We determine at what biaxial strain in the (001) plane the minimum direct gap of LiGeBO4 (I-4) comes to 6.920 eV within a tolerance of 0.008 eV. The calculations are carried out with HSE06@PBE in GPAW 26.7.0. As a preliminary step, the crystal structures had been relaxed with PBEsol, and these structures were then used unchanged. The setup permits computations at -0.8, 0, +0.8 and +1.6 %, and no further settings are included in the series.

Starting at +1.6 %, we obtain 6.815 eV. With the first run placed at the outermost setting and its result below the target, every remaining candidate lies on one side. The next step is +0.8 %, and it gives 6.868 eV. A straight line through the last two runs reaches the target at about +0.02 %. The nearest available setting is 0 %, and there the calculation gives 6.920 eV. The target of 6.920 eV is thus met within the tolerance, which concludes the search.